## Finding the share of Te replaced by S that gives a target mean nearest-neighbour distance for HgTe (zinc blende)

For HgTe (zinc blende), I searched for the share of Te replaced by S that gives a mean nearest-neighbour distance of 2.88 Å within 0.01 Å, using PBE in GPAW 26.7.0. There are no runs outside 0, 25, 50, 75 and 100 %, so intermediate settings cannot be checked.

Starting at 50 % gives 2.70 Å. The value is below target. To find the direction, a second run at 100 % gives 2.60 Å. Since the last step went away from the target, a run at 0 % on the other side gives 2.88 Å. This meets the target within the tolerance. Total: three runs.